At which biaxial strain in the (001) plane does the mean nearest-neighbour distance of CoB (Pnma) come to 1.946 Å, within 0.001 Å? We answer this with calculations using CHGNet 0.3.0 in the chgnet package. The settings available for the runs were -2.25, -1.5, -0.75 and 0 %, and no others.

We start at 0 %, which gives 1.962 Å. The value so far is too high. Since stretching a crystal usually moves its atoms apart, the next setting should lie on the side that corrects this, so we try −1.5 %, which gives 1.956 Å. The direction was right, the step too small. At −2.25 %, further on, the result is 1.946 Å. With this result inside the tolerance, we can stop the search.